# The biaxial strain in the (100) plane that gives TaW2N3 (Amm2) a chosen mean nearest-neighbour distance

At what biaxial strain in the (100) plane does the mean nearest-neighbour distance of TaW2N3 (Amm2) come to 2.1703 Å, within a tolerance of 0.0010 Å? Calculations with MACE-MPA-0 in MACE are used to find out. For this question the available runs cover -1.5, 0, +1.5 and +3 % only.

At 0 %, the starting point, the calculation yields 2.1768 Å.

The value so far is too high, and since stretching a crystal usually moves its atoms apart, the next setting to try is -1.5 %, which gives 2.1709 Å.

This meets the target of 2.1703 Å within the tolerance, and the search is complete.